### Finding the biaxial strain in the (001) plane that gives BaZr2SnO6 (Pmm2) the wanted volume per atom

Task: find the biaxial strain in the (001) plane at which the volume per atom of BaZr2SnO6 (Pmm2) reaches 14.58 Å³, within 0.02 Å³. We answer this with PBEsol calculations in the unnamed plane-wave code. Only the settings -1, -0.5, 0, +0.5 and +1 % can be used for the runs.

The first run is at 0 %. It gives 14.51 Å³. The current value is too low. Because stretching a crystal usually gives it more volume, the next setting is +1 %. This run gives 14.67 Å³.

A straight line through the last two points crosses the target near +0.44 %. The closest setting we can run is +0.5 %. It gives 14.59 Å³. The result is within the tolerance. The search is done.